Question: at what pressure does the band gap of Se2C (Pa-3) reach 2.81 eV, within 0.02 eV? I answered this with HSEsol calculations in the unnamed plane-wave code. Structures were not relaxed at this level but taken from an r2SCAN+rVV10 relaxation. There are no runs outside 0, 0.5, 1, 1.5 and 2 GPa, so intermediate settings cannot be checked.

I began at 0 GPa and got 3.12 eV. Too high at the extreme setting means the remaining settings are all on one side. The next run uses 0.5 GPa and returns 2.99 eV. A straight-line estimate through the last two runs gives about 1.19 GPa. Running the nearest setting, 1 GPa, yields 2.89 eV. From a linear estimate the target lies at about 1.40 GPa, so next is 1.5 GPa, the closest available. It gives 2.80 eV. Within tolerance. The answer is 1.5 GPa, with 2.80 eV (four runs in total).